### Choosing among crystals that contain sulfur by minimum direct gap

We search 14 crystals that contain sulfur for a minimum direct gap of 4.1 eV, with a tolerance of 0.1 eV, calculating one candidate at a time with HSE06@PBE in GPAW 26.7.0. The crystal structures had been relaxed with LDA before these calculations were carried out. The table below lists the mean atomic mass of each candidate, which is already known.

```json
[
  {"candidate": "ZrSnPb2S2O4", "structure": "I4/m", "mean atomic mass (u)": 75.24},
  {"candidate": "Li2Bi2Se3S", "structure": "Imm2", "mean atomic mass (u)": 87.60},
  {"candidate": "Mg3SeS2", "structure": "P-3m1", "mean atomic mass (u)": 36.00},
  {"candidate": "KNa5S6", "structure": "Amm2", "mean atomic mass (u)": 28.87},
  {"candidate": "LiBS2", "structure": "P3m1", "mean atomic mass (u)": 20.47},
  {"candidate": "PbSnS2", "structure": "P2_1/c", "mean atomic mass (u)": 97.51},
  {"candidate": "IrPS", "structure": "Pmn2_1", "mean atomic mass (u)": 85.08},
  {"candidate": "ZnAlGaS4", "structure": "I-4", "mean atomic mass (u)": 41.48},
  {"candidate": "ZnCd2Te2S", "structure": "Imm2", "mean atomic mass (u)": 96.24},
  {"candidate": "GaInS3", "structure": "Cm", "mean atomic mass (u)": 56.14},
  {"candidate": "SiS2O6", "structure": "P2_1/c", "mean atomic mass (u)": 20.91},
  {"candidate": "ZrSO", "structure": "P2_13", "mean atomic mass (u)": 46.43},
  {"candidate": "Au4S3O3", "structure": "C2", "mean atomic mass (u)": 93.21},
  {"candidate": "Zr3HfS8", "structure": "P-4m2", "mean atomic mass (u)": 59.05}
]
```

In earlier results for crystals that contain sulfur, crystals with a higher mean atomic mass have usually had a smaller minimum direct gap. The search makes use of this trend. We start with IrPS. Its minimum direct gap is calculated to be 2.6 eV. The result is below the target, so we move to a crystal with a lower mean atomic mass. We choose Zr3HfS8 (59.05 u), which gives 1.9 eV. Against expectation, the result for Zr3HfS8 is further from the target. This shows that the mean atomic mass alone does not determine the outcome. We continue the search. To bring the value up, we pick a crystal with a lower mean atomic mass: SiS2O6, at 20.91 u. This gives 7.0 eV. A linear estimate from the last two results suggests a mean atomic mass of about 42.60 u. Among those left, ZnAlGaS4 is nearest, with 41.48 u. Its result is 4.1 eV. As this falls within the tolerance, the search ends with this crystal, after four runs in total.